Which of 10 crystals that contain lead has a minimum direct gap of 2.292 eV, within 0.090 eV? We calculate the minimum direct gap one candidate at a time with WC in SIESTA 5.4.2. We relax the crystal structures with PBEsol before these calculations.

The known mean atomic mass of every candidate appears in the following table.

| candidate | structure | mean atomic mass (u) |
|---|---|---|
| TiSnPb2O6 | P4mm | 67.70 |
| Pb2SeS | R-3m | 131.36 |
| Cs2CdPbCl6 | P4/mmm | 79.81 |
| PbS | rock salt | 119.63 |
| ZrTi2Pb3O9 | Cm | 63.50 |
| Pb2TeS | C2/m | 143.51 |
| SnPb4TeSe4 | R3m | 139.10 |
| Mg4Pb4SeS7 | Cm | 76.84 |
| HfTiPb2O6 | P4/mmm | 73.68 |
| SrZr2PbO6 | I-42m | 57.33 |

The choice of candidates follows earlier results for crystals that contain lead, in which those with a higher mean atomic mass mostly show a smaller minimum direct gap.

1. For PbS, the first candidate, we get 0.249 eV.
2. Since the value is too low, we try SrZr2PbO6, which has a lower mean atomic mass (57.33 u). It gives 3.349 eV.
3. Fitting a straight line to the last two results gives about 78.57 u for the mean atomic mass. The closest candidate left is Cs2CdPbCl6 (79.81 u), which yields 2.340 eV.

This crystal matches the target of 2.292 eV, and the search ends.